The aim is to find the pressure at which the band gap of Rb2KNb3O9 (P3m1) reaches 1.77 eV, to within 0.02 eV. This is answered with LDA calculations in the unnamed plane-wave code. Calculations can be run only at the following settings: 0, 3, 6 and 12 GPa.

The search begins at 6 GPa, where the value is 1.87 eV.

That is too high, but which way to go is not yet known from one run. A trial at 12 GPa gives 1.77 eV.

With this the target of 1.77 eV is met to within tolerance, and no further runs are needed.